# The biaxial strain in the (010) plane at which Y2TaNbO8 (C2) attains a chosen volume per atom

Using MACE with MACE-MPA-0, we looked for the biaxial strain in the (010) plane at which Y2TaNbO8 (C2) attains a volume per atom of 13.120 Å³, accepting results within 0.020 Å³. Runs are available at 0, +0.75, +1.5 and +2.25 % and at no other settings.

Beginning at +1.5 %, we find 12.990 Å³.

The value so far is too low. Since stretching a crystal usually gives it more volume, the next run moved to +2.25 %, which gave 13.113 Å³.

This is within the tolerance of the target value, so the search ends here after two runs.